This section looks for the strain along [001] under uniaxial stress at which Ag3Pd (I4/mmm) has a Fermi velocity of 10.20 ×10⁵ m/s. A deviation of 0.02 ×10⁵ m/s is allowed. The calculations use PBE in the unnamed code. We were limited to runs at -1.5, 0, +1.5 and +3 %.

The first calculation is at +3 %. The result is 9.80 ×10⁵ m/s. The first result, taken at the outermost setting, was under the target. The search can only move one way from there, so 0 % followed, giving 10.03 ×10⁵ m/s. The last two runs define a straight line. This line reaches the target at roughly -2.2 %. The run at the nearest setting, -1.5 %, gives 10.20 ×10⁵ m/s. This value is close enough to 10.20 ×10⁵ m/s. No further runs are needed.